# MgZn6O7 (R3m): finding the biaxial strain in the (0001) plane that gives the wanted volume per atom

At which biaxial strain in the (0001) plane does the volume per atom of MgZn6O7 (R3m) reach 11.84 Å³, within 0.02 Å³? I answered this with rigid-ion Morse calculations in LAMMPS. I have 0, +1, +2 and +3 % to choose from when setting up runs, and nothing in between.

I began with +2 % and got 11.98 Å³. The result so far is too high. Since stretching a crystal usually gives it more volume, I moved to +1 %, which gives 11.85 Å³. That is close enough to 11.84 Å³, so I ended the search here.